At which strain along [100] under uniaxial stress does the uniaxial stress of CdPb5Te6 (C2/m) come to -0.382 GPa, within 0.080 GPa? Calculations with PET-MAD-S 1.6 in UPET are used to answer this. Results can be obtained for -2, -1, +1 and +2 %, and for no setting in between or beyond.

A first run at +1 % yields 0.379 GPa. The value so far is too high. Since more stretching needs more tensile stress, the next setting is -2 %, which gives -0.748 GPa. The last two runs define a straight line that meets the target at about -1.0 %. Running at the nearest available setting, -1 %, gives -0.372 GPa. This meets the target within the tolerance. The search ends after three runs.